In this example we want to find the strain along [100] under uniaxial stress at which the maximum zone-centre vibration frequency of MgVO2 (C2/m) comes to 576.7 cm⁻¹, within 0.7 cm⁻¹. We answer this with calculations using LC-ωPBE in the unnamed plane-wave code. Only -1, 0, +1 and +2 % are available as settings for the runs, and any answer must be chosen from among them.

The first run is made at +1 % and gives a value of 581.6 cm⁻¹. That lies above the target, and one run alone cannot tell us the direction. A second run at +2 % gives 576.9 cm⁻¹. That result is close enough to the target, 576.7 cm⁻¹, and the search ends after two runs.